### Minimum direct gap among crystals that contain tellurium

We looked for a crystal among 9 crystals that contain tellurium whose minimum direct gap is 0.451 eV, with a tolerance of 0.070 eV. Each candidate was calculated in turn with AM05 in Elk 10.4.9. Before these calculations, the crystal structures had been relaxed with r2SCAN. We already have the mean atomic mass for all candidates. It is given in the following table.

\begin{tabular}{lr}
\hline
candidate & mean atomic mass (u) \\
\hline
SnTe (P6\_3/mmc) & 123.16 \\
MgHgTe2 (R3m) & 120.02 \\
TiRuTe (half-Heusler) & 92.18 \\
CdTe (zinc blende) & 120.00 \\
PbTe (rock salt) & 167.40 \\
AlAgTe2 (P-4m2) & 97.51 \\
Ca2MgTe3 (P-3m1) & 81.21 \\
Rb2Te (antifluorite) & 99.51 \\
ZrRuTe (half-Heusler) & 106.63 \\
\hline
\end{tabular}

Our choice was guided by earlier results for crystals that contain tellurium, where those with a higher mean atomic mass mostly have a smaller minimum direct gap. First we calculated CdTe: 0.633 eV. Since this is too high, the next candidate should have a higher mean atomic mass. We chose SnTe (123.16 u) and got 0.433 eV. This crystal fits the target of 0.451 eV, and the search ends after two runs.